Looking for a minimum direct gap of 1.00 eV within 0.03 eV among 8 films with (110) faces that contain arsenic, calculating one candidate at a time with LDA in CP2K 2026.2.

Earlier calculations give the mean nearest-neighbour distance for all candidates, collected in this table.

| candidate | crystal structure | film | mean nearest-neighbour distance (Å) |
|---|---|---|---|
| BAs(110) | zinc blende | 11.8 Å | 2.022 |
| Zn2Ge2As3P(110) | – | 8 Å, P at the surface | 2.340 |
| ScAsO4(110) | I4_1/amd | 4.8 Å | 1.763 |
| ZnGeAs2(110) | – | 8 Å, As at the surface | 2.382 |
| In2SbAs(110) | I-42d | 11.2 Å | 2.657 |
| InAs(110) | zinc blende | 10.8 Å | 2.606 |
| Ga3AsN2(110) | Cmc2_1 | 10.3 Å | 2.002 |
| CdGeAs2(110) | I-42d | 4.2 Å | 2.395 |

Earlier work on films with (110) faces that contain arsenic suggests a rule of thumb: where the mean nearest-neighbour distance is larger, the minimum direct gap is mostly smaller. We follow it here. In2SbAs(110) goes first and gives 0.60 eV. That falls short. Trying a smaller mean nearest-neighbour distance with InAs(110) (2.606 Å) gives 0.60 eV. Below target. Next is CdGeAs2(110), with a smaller mean nearest-neighbour distance (2.395 Å). Result: 1.02 eV. This is the crystal we were looking for, found after three runs.